This exercise looks for a maximum zone-centre phonon frequency without LO shift of 552 cm⁻¹, within 20 cm⁻¹, among 11 crystals that contain caesium. Candidates are run one after the other with PET-OMAD-S in UPET. The following table gives the volume per atom of the candidates, taken from earlier calculations.

```
candidate   structure  volume per atom (Å³)
Cs2PdF6         Fm-3m                 20.10
Cs3TaO8         I-42m                 18.45
Cs3AuSe      P6_3/mmc                 52.69
CsSnI2Cl         Pmmm                 40.47
Cs2GaCuCl6      P-3m1                 26.48
CsYSe2           R-3m                 31.15
Cs2ScCuCl6      P-3m1                 26.87
Cs2HgO2        I4/mmm                 27.42
Cs2GeCS         P-6m2                 25.46
CsTi2PC          P4mm                 23.78
CsBrO3            R3m                 19.65
```

For crystals that contain caesium, earlier results link a larger volume per atom to a lower maximum zone-centre phonon frequency without LO shift in most cases. The choice of candidates follows this rule.

We start with Cs2GaCuCl6 and obtain a maximum zone-centre phonon frequency without LO shift of 270 cm⁻¹. We need a higher value and therefore a smaller volume per atom. The next candidate, CsBrO3 (19.65 Å³), yields 773 cm⁻¹. A straight line through the last two results puts the target at a volume per atom of about 22.65 Å³. Of those left, CsTi2PC comes nearest (23.78 Å³), and it gives 563 cm⁻¹. With this result the target of 552 cm⁻¹ is met, and the search among the crystals is complete.